### Biaxial strain in the (001) plane as a route to a target mean nearest-neighbour distance in B2AsN (P-4m2)

This search looks for the biaxial strain in the (001) plane at which the mean nearest-neighbour distance of B2AsN (P-4m2) equals 1.7737 Å, to within 0.0020 Å. All runs are done with optB86b-vdW in VASP 6.6.1. Only -2, -1, 0, +1 and +2 % are possible as settings for the runs.

The first run, at +1 %, gives 1.7962 Å.
So far the result is too high. It is known that stretching a crystal usually moves its atoms apart. This points to 0 % as the next setting, which gives 1.7853 Å.
Drawing a straight line through the last two results puts the target near -1.1 %. The next run is at -1 %, the nearest setting available, and gives 1.7745 Å.
This is within the tolerance. The search is complete.